**Finding the pressure that gives AgSbSe2 (P3m1) a chosen lattice parameter c**

The question is this. At what pressure does the lattice parameter c of AgSbSe2 (P3m1) reach 5.82 Å, within 0.02 Å? We answer it with PBEsol calculations in GPAW 26.7.0. Runs are only possible at 0, 2, 4 and 6 GPa.

A first calculation at 0 GPa gives 6.09 Å. So far the value is too high. Since pressure usually shortens the lattice parameters, the search moves to 2 GPa. The result is 5.95 Å. Fit a straight line to the last two points. It meets the target at about 3.9 GPa. So the next run is at 4 GPa, the nearest setting, and gives 5.82 Å. That is close enough to 5.82 Å. The search stops after three runs.